**Search over biaxial strain in the (001) plane for a target in-plane stress in SiGe5Sn2 (I-42m)**

We looked for the biaxial strain in the (001) plane at which SiGe5Sn2 (I-42m) has an in-plane stress of 1.62 GPa, to within 0.20 GPa, using GFN1-xTB in tblite 0.8.0. Calculations could be set up at -2, -1, +1 and +2 % and at no other settings.

A first run was made at -1 % and gave -0.91 GPa. Because more stretching needs more tensile stress and the last result was too low, the next setting followed directly: +2 %. Its run gave 1.66 GPa. That result met the target of 1.62 GPa, and no further runs were made. An interpolation between the runs gave about +1.95 % as the setting for exactly 1.62 GPa.